Among 13 point defects in crystals that contain tin, we want one whose change in volume per atom comes to -2.42 %, within 0.20 %. Calculations run one candidate at a time with PBE+D3(BJ) in GPAW 26.7.0.

The table below lists the distance to the site's neighbours for each candidate, taken from earlier calculations.

```
candidate  crystal structure                                                             defect  mean distance to neighbours (Å)
HfSnSe4                P-3m1                                         Sb-doped, cell of 24 atoms                            2.747
ReMoSn2S8               Pmm2                                         Bi-doped, cell of 24 atoms                            2.734
Sn2TeSeS2               P3m1                12.5% Bi, −0.75% biaxial strain in the (0001) plane                            2.937
SnSe2              CdI2 type                                         Ge-doped, cell of 27 atoms                            2.613
PtSnSe3S                P3m1                                         Sb-doped, cell of 24 atoms                            2.860
PtSn3Se8                P2/m                                         Sb-doped, cell of 24 atoms                            2.772
SnS2               CdI2 type                                          P-doped, cell of 27 atoms                            2.593
GeSn3Se8               P-3m1                                         Ga-doped, cell of 36 atoms                            2.618
HfSnSe2S2               P3m1                                                           12.5% Sb                            2.951
BaSnF4                P4/nmm                                         Sb-doped, cell of 24 atoms                            2.159
HfSnSeS3                P3m1                                         Cl-doped, cell of 24 atoms                            2.659
ZrSnSe4                 P2/m  In-doped, −3% biaxial strain in the (100) plane, cell of 24 atoms                            2.752
SnTeS                   P3m1                                                             25% Ga                            2.883
```

In earlier results for point defects in crystals that contain tin, the ones whose distance to the site's neighbours is larger mostly have a change in volume per atom that is larger, so the distance to the site's neighbours is a useful guide here. The search begins with Ge-doped SnSe2. Its change in volume per atom is -1.22 %. Being too high, this points towards a smaller distance to the site's neighbours. The candidate P-doped SnS2, with a distance to the site's neighbours of 2.593 Å, gives -2.57 %. So this is the one, and no further candidates need checking.